Finding the right biaxial strain in the (100) plane for the minimum direct gap of ZnBeCd2Se4 (Pm)

We looked for the biaxial strain in the (100) plane that brings the minimum direct gap of ZnBeCd2Se4 (Pm) to 2.230 eV, with a tolerance of 0.004 eV, using mBJ in VASP. All crystal structures come from an earlier relaxation with PBE. Only the settings -0.75, 0, +0.75 and +1.5 % were possible for the runs.

At 0 %, the result is 2.184 eV. The result is too low. With only one point the direction is unclear, so we checked +0.75 % as well: 2.217 eV. Since the last step helped but did not reach the target, we continued to +1.5 %, which gives 2.230 eV. This meets the target of 2.230 eV within the tolerance, which ends the search.

The table that follows gives each of these runs in the order they were performed.

| strain (%) | minimum direct gap (eV) |
|---|---|
| 0 | 2.184 |
| 0.75 | 2.217 |
| 1.5 | 2.230 |